To find out at which biaxial strain in the (010) plane the Fermi velocity of TiSi (Cmmm) equals 4.461 ×10⁵ m/s to within 0.020 ×10⁵ m/s, a series of PBEsol calculations was run in VASP. Only the settings -1.6, -0.8, 0, +0.8 and +1.6 % were available for the runs.

At +1.6 %, the first calculation gives 4.606 ×10⁵ m/s.

Run one used an end setting and came out too high. That leaves settings on one side only. Next is 0 %, which gives 4.366 ×10⁵ m/s.

A straight line through the last two runs reaches the target at about +0.63 %, so the next run was made at the nearest available setting, +0.8 %, which gives 4.467 ×10⁵ m/s.

This value is sufficiently close to the target, and so no further runs were needed.